Problem: which of 9 crystals of four elements has an effective hole mass of 0.653 mₑ, to within 0.030 mₑ? We calculate the effective hole mass with PBEsol in GPAW, one candidate at a time. The minimum direct gap of every candidate is already known from previous calculations. The values are collected here:

\begin{tabular}{lr}
\hline
candidate & minimum direct gap (eV) \\
\hline
InCdSbS4 (I-4) & 1.418 \\
CaHfAl2O6 (R32) & 3.846 \\
Cu6Hg3As4S12 (R3) & 0.384 \\
CsGeI2F (P4/mmm) & 0.511 \\
Na2Be2SbAs (P-6m2) & 0.955 \\
Na3AlSiSe (Ima2) & 0.925 \\
CsLu2AsC (P4mm) & 0.675 \\
BaSrZr2O6 (Fm-3m) & 3.214 \\
MgCdSn2P4 (I-4) & 0.858 \\
\hline
\end{tabular}

Previous results for crystals of four elements indicate that the effective hole mass is mostly larger when the minimum direct gap is larger. That helps us choose among the candidates.

The first calculation, for CaHfAl2O6, gives 0.909 mₑ.

The value exceeds the target, so BaSrZr2O6, with a smaller minimum direct gap of 3.214 eV, comes next and gives 1.215 mₑ.

The value for BaSrZr2O6 departs from the target, contrary to the guide. The minimum direct gap is evidently not the only thing that matters, so we keep searching. Being above the target, this points to a crystal with a smaller minimum direct gap, and Na2Be2SbAs, at 0.955 eV, yields 0.305 mₑ.

A linear estimate from the last two points suggests a minimum direct gap near 1.819 eV. The closest remaining candidate is InCdSbS4, at 1.418 eV, which gives 0.636 mₑ.

So this is the crystal we were looking for.